We look for a crystal with a surface energy of 2.63 J/m² within 0.09 J/m² among 13 films with (111) faces. Each candidate gets its own PET-OMat-S calculation in UPET.

The table below lists the mean nearest-neighbour distance for each candidate, taken from earlier calculations.

```
candidate   crystal structure    film  mean nearest-neighbour distance (Å)
Fe(111)                   fcc   3.9 Å                                2.256
TiPt3(111)         Cu3Au type   9.0 Å                                2.658
Nb(111)                   bcc   9.4 Å                                2.719
Ag3Pd(111)         Cu3Au type   7.1 Å                                2.854
CeAl3(111)         Cu3Au type  14.9 Å                                2.964
Pd(111)                   fcc   6.8 Å                                2.785
AgW3(111)          Cu3Au type   4.6 Å                                2.638
Ti3Ag(111)         Cu3Au type   4.7 Å                                2.757
MgIn3(111)         Cu3Au type  10.7 Å                                3.231
Mo(111)                   bcc   4.5 Å                                2.457
PbF2(111)            fluorite  17.0 Å                                2.530
ScAl3(111)         Cu3Au type  11.8 Å                                2.874
Fe3Pt(111)         Cu3Au type   4.2 Å                                2.543
```

Earlier results for films with (111) faces show that those with a larger mean nearest-neighbour distance mostly have a lower surface energy. We use this to guide the choice. We start with Fe3Pt(111), which gives 1.93 J/m². Too low, so we turn to a smaller mean nearest-neighbour distance and pick Fe(111) (2.256 Å). The result is 2.62 J/m². With this the target 2.63 J/m² is reached, and this crystal is our answer. The search uses two runs.